# Matching a set net spin moment per atom within crystals that contain iron

We look among 12 crystals that contain iron for one whose net spin moment per atom is 0.63 μB, to within 0.05 μB. Each candidate is calculated separately with PBEsol in SIESTA 5.4.2. Structure relaxation was done separately, with LDA.

From earlier calculations, the density of states near the Fermi level of each candidate is already known:

```
candidate   structure  DOS within 0.2 eV of the Fermi level (states/eV per atom)
FeCo5Pd2         P3m1                                                       0.89
Fe3NiB2          Fmm2                                                       0.76
TiIn2FeO6       P-6m2                                                       0.29
FeNi4PdPt2       Pmmm                                                       1.10
Ba2FeCoO6       Fm-3m                                                       0.46
Fe3Co2Pd2         R3m                                                       1.13
Fe3CoNiPd        Amm2                                                       0.85
FeCoPb2O6       Fm-3m                                                       0.58
MnFeNi6        P4/mmm                                                       0.75
MnFe2Si       Heusler                                                       0.98
FeCoNi4Pt2       Pmmm                                                       1.20
TiFeNi4Pt2       Pmmm                                                       0.57
```

In earlier results for crystals that contain iron, density of states near the Fermi level and net spin moment per atom mostly rise together: a higher density of states near the Fermi level, a larger net spin moment per atom. That tells us where to look.

We start with FeCoNi4Pt2, which gives 1.04 μB.

Above target. Next is FeCo5Pd2, with a lower density of states near the Fermi level of 0.89 states/eV per atom. Result: 1.39 μB.

The result for FeCo5Pd2 moved away from the target, against the rule of thumb. So the density of states near the Fermi level is not all that counts. The search goes on. Since that is too high, we pick a crystal with a lower density of states near the Fermi level, namely Ba2FeCoO6 at 0.46 states/eV per atom. It gives 0.61 μB.

So this is the crystal we were looking for.